Screening crystals of space group Pnnm for a given mean nearest-neighbour distance

We now ask which of 8 crystals of space group Pnnm has a mean nearest-neighbour distance of 2.263 Å, within 0.010 Å. The mean nearest-neighbour distance is calculated with PET-MAD-S 1.6+D3(BJ) in UPET, one candidate at a time. For every candidate the mean atomic mass is known in advance, as listed below.

| candidate | mean atomic mass (u) |
|---|---|
| FeS2 | 40.0 |
| RuAs2 | 83.6 |
| RuSb2 | 114.9 |
| CN | 13.0 |
| OsP2 | 84.1 |
| MgNb2S4 | 48.3 |
| RuP2 | 54.3 |
| InS | 73.4 |

For crystals of space group Pnnm, earlier results suggest a simple trend: the mean atomic mass and the mean nearest-neighbour distance tend to rise together, so a higher mean atomic mass mostly means a larger mean nearest-neighbour distance. We let this trend guide the search.

We begin with InS, which gives 2.517 Å. This is too high, so we turn to a crystal with a lower mean atomic mass: RuP2, whose mean atomic mass is 54.3 u. It gives 2.260 Å. That matches the target of 2.263 Å, so this is the crystal we wanted, and the search is complete after two runs.